The aim was a minimum optical phonon frequency of 132.10 cm⁻¹ for Co2NiSi6 (I4/mmm), within 0.70 cm⁻¹, by adjusting the strain along [100] under uniaxial stress. All runs were PBE calculations in the unnamed plane-wave code. The calculations can only be run at -2, -1, 0, +1 and +2 %.

Starting at 0 %, I obtained 145.38 cm⁻¹. Too high, then, though from one point there's no telling which way to go. I therefore did a second run at -2 %, which came out at 146.10 cm⁻¹.

Since the last step took the value further from the target, I switched to +1 %, on the other side, which gave 139.14 cm⁻¹. That step went the right way but not far enough, so I went further, to +2 %, which gave 132.41 cm⁻¹. That falls within the tolerance, so no further runs were needed.

Below is a summary of each run mentioned above, kept in the order I ran them.

| strain (%) | min. optical phonon at Γ (cm⁻¹) |
|---|---|
| 0 | 145.38 |
| -2 | 146.10 |
| 1 | 139.14 |
| 2 | 132.41 |